We want to find the thickness of a film with (110) faces at which the band gap of Ca3BN3 (P4/mmm) reaches 0.79 eV, within 0.01 eV. To answer this, we run PBE calculations in VASP 6.6.1. Calculations can be run only at the settings 5.1, 7.6, 10.1 and 12.6 Å.

At 7.6 Å, the first calculation yields 0.87 eV.
Since the result is too high and one run does not show which way to move, a second run follows at 10.1 Å. It yields 0.79 eV.
With this, the target of 0.79 eV is met within the tolerance, and we stop.